Calculations with PBEsol in SIESTA tell us at which biaxial strain in the (100) plane the minimum direct gap of CdSnO3 (C2/m) equals 0.728 eV within 0.006 eV. The available runs use 0, +0.8, +1.6 and +2.4 %, and nothing lies in between.

A first run at +2.4 % returns 0.806 eV. The search starts at the end of the available range, but the value there is too high. As a result, every remaining candidate lies on one side, and +0.8 % comes next. It yields 0.727 eV.

This meets the target of 0.728 eV within the tolerance, after two runs in total. An interpolation between the runs places exactly 0.728 eV at about +0.820 %.